### Adjusting the biaxial strain in the (001) plane to set the mean nearest-neighbour distance of HoGa3Cd2Co (P-4m2)

The search concerned HoGa3Cd2Co (P-4m2): at which biaxial strain in the (001) plane would its mean nearest-neighbour distance be 2.7528 Å, within 0.0040 Å? It was carried out with PBE in VASP 6.6.1. Calculations could be performed at -3, -1.5, 0, +1.5 and +3 %, and at these settings alone.

Starting at -3 %, the calculation gave 2.6680 Å. The current result was too low. As stretching a crystal usually moves its atoms apart, the setting was moved to 0 %, where the value came out at 2.7158 Å. A straight line through the last two runs reached the target at about +2.3 %. The nearest available setting was +3 %, which gave 2.7508 Å. It fell within the tolerance, so the search stopped at this point.